For Cs2BaSnI6 (P4/m), the question was at which biaxial strain in the (001) plane its mean nearest-neighbour distance would equal 3.362 Å, to within 0.001 Å. Runs with PET-MAD-S 1.6 in UPET were made to answer it. Runs could be performed only at -1, -0.5, 0, +0.5 and +1 %.

A first run was made at −0.5 % and gave 3.354 Å. Because stretching a crystal usually moves its atoms apart, and the value obtained so far was too low, the appropriate next setting was 0 %. It gave 3.359 Å. A straight line through the last two runs reached the target at about +0.30 %. The nearest available setting was +0.5 %, which gave 3.364 Å. No setting met the tolerance. The neighbouring settings 0 % and +0.5 % bracketed the target of 3.362 Å, and the nearer result came from +0.5 %, at 3.364 Å. Linear interpolation between them placed the target at about +0.30 %.